# The electron affinity of SnC (zinc blende) as a function of the thickness of a hydrogen-capped film with (110) faces

For SnC (zinc blende), the goal is an electron affinity of 2.1 eV within 0.1 eV, and PBEsol calculations in GPAW 26.7.0 are used to find the thickness of a hydrogen-capped film with (110) faces that achieves it. Runs were possible at 3.6, 5.3, 7.1 and 8.9 Å and at no other settings, which limits the question to these points.

At 5.3 Å, the initial run gives 2.4 eV. This is too high, and a single run does not show which way to go, so a second run is made at 8.9 Å. It gives 2.8 eV. Since the last change took the result further from the target, we try 3.6 Å on the other side and obtain 2.1 eV. This meets the target of 2.1 eV within the tolerance, and the search stops.